Among 13 crystals that contain selenium, a crystal with a band gap of 4.1 eV, within 0.1 eV, is sought. Each candidate is calculated in turn with G0W0@PBEsol using VASP 6.6.1. The geometries used here had been relaxed with PBEsol.

The candidates and their known mean atomic mass are as follows.

| candidate | mean atomic mass (u) |
|---|---|
| BaTiSe3 (P3m1) | 84.4 |
| ZnBeSe2 (P-4m2) | 58.1 |
| MgPbSe2 (R-3m) | 97.4 |
| CaY2Te2Se2 (P2/m) | 90.1 |
| ZnCdSe2 (P-4m2) | 83.9 |
| MgSe (zinc blende) | 51.6 |
| NaGaSe2 (I-42d) | 62.7 |
| BeCd3Se2S2 (P3m1) | 71.0 |
| MgZnSe2 (P3m1) | 61.9 |
| Sr4SeS3 (Pm-3m) | 65.7 |
| AlTlSe2 (I4/mcm) | 97.3 |
| YTlSe2 (R-3m) | 112.8 |
| Zn2Cd2SeS3 (P3m1) | 66.3 |

Among crystals that contain selenium, those with a higher mean atomic mass have mostly had a smaller band gap in earlier results, and the search uses this as a guide.

First, MgZnSe2 is calculated. Its band gap is 2.8 eV. The value lies below the target, so MgSe, whose mean atomic mass is lower at 51.6 u, is calculated next. It gives 4.1 eV. The search ends here, since this crystal meets the target within the tolerance.